Search among crystals that contain gallium for a given formation energy

The target was a formation energy of −0.33 eV/atom, within 0.06 eV/atom, among 9 crystals that contain gallium. Each candidate was calculated separately with PBEsol in VASP.

Before the search, the volume per atom of each candidate was known from earlier calculations. The values were these.

```
candidate   structure  volume per atom (Å³)
GaSnTe2        P4/mmm                  28.0
Sc2Ga3InN6         R3                  13.0
Ga4SbN3          P3m1                  15.0
Al2Ga2AsN3       Fmm2                  13.3
GaInO3       P6_3/mmc                  11.6
La2GaNi2As       Imm2                  20.4
AlGa4As4P       I-4m2                  22.2
ScGaO3           P3m1                  11.0
Sc2AlGaS5O         Cm                  18.2
```

For crystals that contain gallium, earlier results showed that the formation energy was mostly higher where the volume per atom was larger. The search made use of this.

La2GaNi2As was calculated first and gave −0.80 eV/atom.

A result that low called for a larger volume per atom. The next candidate, AlGa4As4P, with a volume per atom of 22.2 Å³, gave −0.35 eV/atom.

This crystal met the tolerance, and the search stopped after two runs.